The question is which biaxial strain in the (0001) plane brings the density of MgCl2 (R-3m) to 2.29 g/cm³, within 0.01 g/cm³. It is answered with PBE+D3(BJ) in Quantum ESPRESSO. Values are available at 0, +1, +2 and +3 %. Other settings have no entries.

At 0 %, the first run gives 2.37 g/cm³. The current value is too high. The next setting is +2 %, because stretching a crystal usually lowers its density. The result is 2.31 g/cm³. Drawing a straight line through the last two results puts the target near +2.7 %. The closest setting we can use is +3 %. The result is 2.28 g/cm³. That is within the tolerance. In total the search took three runs.